Which of 12 films with (010) faces has a surface energy of 0.79 J/m², within 0.07 J/m²? The surface energy is calculated with LDA in CP2K 2026.2, one candidate at a time.

Before the search, the mean nearest-neighbour distance of each candidate is known from previous calculations, as listed below.

```
candidate        crystal structure    film  mean nearest-neighbour distance (Å)
SnSiO4(010)                   Cmmm  12.9 Å                               1.8310
Ge2SnN4(010)                P2_1/m   6.4 Å                               1.7911
GaIn2P3(010)                  Imm2   6.1 Å                               2.4266
Sn3Te2Se(010)                 C2/m  13.1 Å                               2.8620
Al5SbAs2P2(010)               Imm2   4.0 Å                               2.3548
ScTiN2(010)                   Pmmn   6.6 Å                               2.0808
Si2Ge2SnC(010)                Imm2   5.8 Å                               2.2027
CoNi3Si2(010)               P2_1/m   7.3 Å                               2.2560
AlIn2P3(010)                    Cc   7.0 Å                               2.3843
CdSiN2(010)                 Pna2_1  10.0 Å                               1.8237
CdAs(010)                     Pbca   7.8 Å                               2.5376
Ge3TeSeS(010)                   Cm   7.9 Å                               2.5174
```

Earlier results hold a useful trend for films with (010) faces. Their surface energies mostly fall as their mean nearest-neighbour distances rise, so a larger mean nearest-neighbour distance points to a lower surface energy, and this guides the choice.

For the first candidate, Ge3TeSeS(010), the result is 0.42 J/m².

The result is too low. With a smaller mean nearest-neighbour distance of 2.3548 Å, Al5SbAs2P2(010) is next and gives 0.76 J/m².

This crystal is the one sought, and the search ends.